This report follows a search among 11 crystals of three elements. The target is a minimum direct gap of 0.70 eV within 0.05 eV, and we calculate each candidate with PBE+D3(BJ) in CP2K. Before these calculations, r2SCAN relaxes all crystal structures.

Each candidate comes with a known mean atomic mass, listed below.

| candidate | mean atomic mass (u) |
|---|---|
| Sr3AlAs3 (Cmce) | 73.52 |
| K5NaS3 (P-62m) | 34.96 |
| GaAgTe2 (I-42d) | 108.20 |
| GaAlN2 (P-4m2) | 31.18 |
| B3PN2 (Imm2) | 15.24 |
| Al2In3Sb5 (C2) | 100.72 |
| Al4GaP5 (Imm2) | 33.25 |
| Cd3SeS2 (P3m1) | 80.05 |
| K2GeBr6 (P4/mnc) | 70.03 |
| AlGa4As5 (R3m) | 68.05 |
| Zn3SeS2 (P3m1) | 56.54 |

The search relies on earlier results for crystals of three elements, in which a higher mean atomic mass mostly comes with a smaller minimum direct gap.

First we calculate Sr3AlAs3 and obtain 0.96 eV. The result is too high, so we move to a crystal with a higher mean atomic mass: Cd3SeS2, with 80.05 u. It gives 0.71 eV. The result identifies this crystal as the one sought, which completes the search.